Setting biaxial strain in the (11-20) plane so that Zr2SN2 (P-3m1) has the wanted volume per atom

Target: a volume per atom of 13.91 Å³ for Zr2SN2 (P-3m1), with a tolerance of 0.04 Å³. The setting to vary is the biaxial strain in the (11-20) plane, and the calculations use PBEsol in VASP. Only the settings -2.4, -1.2, 0, +1.2 and +2.4 % are available, so the search is limited to these values.

First setting: 0 %. Result: 14.26 Å³. Our value is too high, and stretching a crystal usually gives it more volume. The search therefore moves to -2.4 %, where we get 13.88 Å³. That result is close enough to the target of 13.91 Å³, and we stop after two runs. If exactly 13.91 Å³ were needed, interpolation between the runs points to about -2.21 %.